# Biaxial strain in the (0001) plane required for a given elastic constant C33 of SrHgO2 (R-3m)

This entry determines the biaxial strain in the (0001) plane at which the elastic constant C33 of SrHgO2 (R-3m) reaches 193.94 GPa, within 2.00 GPa, using PBEsol calculations in Quantum ESPRESSO. Of all possible settings, only -1.5, -0.75, 0, +0.75 and +1.5 % are covered by calculations.

The first run, at +1.5 %, gives 178.28 GPa. Too low a value at the very first setting, which lies at one end of the range, leaves settings on one side only. Of these, +0.75 % is tried next and gives 185.71 GPa.

The last two runs, joined by a straight line, point to roughly -0.08 %. 0 % is the closest setting available and yields 193.62 GPa. The search is complete after three runs, since the result lies within the tolerance.